Setting strain along [001] under uniaxial stress for a target band gap in LiF (rock salt)

Which strain along [001] under uniaxial stress gives LiF (rock salt) a band gap of 10.26 eV? The tolerance is 0.01 eV. Runs with r2SCAN in VASP 6.6.1 settle this. Runs are available only at the following settings: 0, +0.5, +1 and +1.5 %.

Starting at 0 % gives a value of 10.33 eV.
The opening run used the extreme setting at one end. Its value lay above the target. The remaining candidates all lie on one side of it. Of these, +0.5 % comes next. It yields 10.30 eV.
A straight line through the two latest points reaches the target at roughly +1.17 %. The setting +1 % comes closest. The run there gives 10.26 eV.
This value counts as a match for the target of 10.26 eV. The search ends here.